### Which pressure gives ZrO2 (fluorite) the lattice parameter a we want?

The task is to find the pressure at which ZrO2 (fluorite) has a lattice parameter a of 5.079 Å, within 0.003 Å, using PBE calculations in GPAW. Not every setting is open to calculation. Runs can be carried out at 0, 3, 6 and 9 GPa only.

At 0 GPa, the starting point, the result is 5.102 Å. The result so far is too high, and physics points the way: pressure usually shortens the lattice parameters. Moving accordingly to 3 GPa gives 5.081 Å. Close enough: the search is complete.